Screening crystals of four elements by minimum direct gap

Which of 10 crystals of four elements has a minimum direct gap of 1.0 eV, within 0.1 eV? Each candidate is calculated in turn. The calculations use optB88-vdW in SIESTA 5.4.2. For each candidate, the formation energy is known from previous calculations. The table collects these values.

| candidate | structure | formation energy (eV/atom) |
|---|---|---|
| LuAlGa2Se6 | R3 | −0.896 |
| Sr2LaNbO6 | Fm-3m | −3.269 |
| Ba2ZrPbO6 | I4/m | −2.849 |
| Ga3InSe2S2 | P3m1 | −0.671 |
| LiLu4InS8 | F-43m | −1.977 |
| Ba2TiPbO6 | Fm-3m | −2.747 |
| Zn2Cd3HgSe6 | P3m1 | −0.561 |
| KLaZr2O6 | P4/mmm | −3.666 |
| GaBAsP | R3m | −0.137 |
| CaTi2SnO6 | P4mm | −3.051 |

Among crystals of four elements, a higher formation energy mostly goes with a smaller minimum direct gap. Earlier results show this. The choice of candidate follows from it.

The first candidate is Zn2Cd3HgSe6. Its minimum direct gap comes out at 0.2 eV.

This lies below the target. The search moves to a lower formation energy. The candidate is LiLu4InS8 (−1.977 eV/atom), and it gives 0.5 eV.

Too low. The next pick is Ba2ZrPbO6, whose formation energy is lower, at −2.849 eV/atom. The result is 1.5 eV.

Drawn straight through the last two results, the line meets the target near −2.413 eV/atom in formation energy. Ba2TiPbO6 comes nearest of the rest, at −2.747 eV/atom. The value is 1.0 eV.

This is the crystal sought. The search is complete.